## On the static permittivity of crystals that contain phosphorus and the choice of a crystal with a set value

Among 15 crystals that contain phosphorus, a crystal with a static permittivity of 6.54, within 0.30, was sought by calculating the static permittivity of one candidate after another with PBEsol in the unnamed plane-wave code. The candidates and their band gap, as known from earlier calculations, are set out below.

<table>
<tr><th>candidate</th><th>structure</th><th>band gap (eV)</th></tr>
<tr><td>Li3PO4</td><td>Pmn2_1</td><td>5.965</td></tr>
<tr><td>AlGa4P5</td><td>I-4m2</td><td>1.441</td></tr>
<tr><td>MgCdSi2P4</td><td>I-4</td><td>1.327</td></tr>
<tr><td>SiBPN4</td><td>R3</td><td>4.115</td></tr>
<tr><td>Ca2PH3O6</td><td>P-62m</td><td>1.361</td></tr>
<tr><td>Al4GaInAs2P4</td><td>C2</td><td>1.332</td></tr>
<tr><td>Al3As2P</td><td>P3m1</td><td>1.267</td></tr>
<tr><td>CuPN2</td><td>I-42d</td><td>1.765</td></tr>
<tr><td>Al5BP6</td><td>Cm</td><td>1.100</td></tr>
<tr><td>AlGa3AsP3</td><td>Cm</td><td>1.351</td></tr>
<tr><td>Li4PH</td><td>I4_1/a</td><td>1.088</td></tr>
<tr><td>Al2Ga2AsP3</td><td>Cm</td><td>1.383</td></tr>
<tr><td>Al2Ga2InP5</td><td>Imm2</td><td>1.322</td></tr>
<tr><td>GaPSe2S2</td><td>C2</td><td>1.516</td></tr>
<tr><td>Li2PNO2</td><td>Cmc2_1</td><td>5.729</td></tr>
</table>

Earlier results for crystals that contain phosphorus show that those with a larger band gap mostly have a lower static permittivity, and this trend guided the choice.

Starting with Li3PO4, the calculation gives a static permittivity of 5.63. The value being too low, the search turns to SiBPN4, which has a smaller band gap (4.115 eV). Its calculated value is 6.75. This crystal is therefore the one that was sought, and the search ended there.